We seek, among 8 crystals of space group Cmmm, a crystal whose density of states near the Fermi level equals 0.49 states/eV per atom to within 0.02 states/eV per atom. Each candidate is computed in turn with AM05 in VASP 6.6.1. Crystal structures were relaxed beforehand with r2SCAN.

Each candidate's mean atomic mass, available beforehand, is tabulated below.

```
candidate  mean atomic mass (u)
TaNb                        137
TaCo2Mo                      99
Cu3Ir                        96
Co2WMo                       99
NbW                         138
NbMo                         94
IrRuO4                       60
Ta2S5                        75
```

For crystals of space group Cmmm, earlier results show that a higher mean atomic mass mostly goes with a higher density of states near the Fermi level. This trend guides the choice of the next candidate.

1. We begin with TaNb, obtaining 1.43 states/eV per atom.
2. Since the value is too high, IrRuO4 is tried next, having a lower mean atomic mass of 60 u. It yields 0.49 states/eV per atom.

This identifies the crystal sought, which concludes the search.